Finding a crystal with a given band gap among crystals of four elements

Using HSE03 in the unnamed code, we look for a crystal with a band gap of 3.617 eV, within 0.100 eV, among 14 crystals of four elements. The candidates are calculated one by one. Before these calculations, all structures were relaxed with PBE.

For every candidate, the mean atomic mass is known in advance. Here are the values:

| candidate | structure | mean atomic mass (u) |
|---|---|---|
| Sr2ZrPbO6 | P4mm | 57.0 |
| Cd6TeSe2S3 | P31m | 88.0 |
| Y2ScInN4 | I4/mmm | 49.2 |
| ScGaInN3 | I4mm | 45.3 |
| ZrHfTi2O8 | Amm2 | 41.1 |
| GaInCdSe4 | I-4 | 87.5 |
| LuSc2AlO6 | R3 | 38.8 |
| Al3Ga2InN6 | P3m1 | 34.9 |
| Al7Ga2InP10 | Pm | 37.6 |
| LiLaTi2O6 | P4/mmm | 33.8 |
| K2TaSbO6 | P4/mmm | 47.7 |
| Sr2ZrSnO6 | P4/mcc | 48.1 |
| LiNb2BiO6 | P4/mmm | 49.8 |
| Sr2TiSnO6 | I4/m | 43.8 |

Earlier results for crystals of four elements show that those with a higher mean atomic mass mostly have a smaller band gap. We use this to guide the choice. First we calculate LuSc2AlO6 and obtain 6.016 eV. Too high. Next is Sr2ZrPbO6, whose mean atomic mass is higher, at 57.0 u. Its result is 1.619 eV. From a linear estimate based on the last two runs, the target should lie at a mean atomic mass near 48.7 u. The closest candidate left is Y2ScInN4, with 49.2 u. Its result is 1.215 eV. With Y2ScInN4, the result moved the wrong way. The rule of thumb does not always hold, so other things besides the mean atomic mass matter. The search continues. We need a higher result, which points to a lower mean atomic mass. ZrHfTi2O8, with 41.1 u, gives 3.647 eV. This is within the tolerance, so this crystal is the one we were looking for.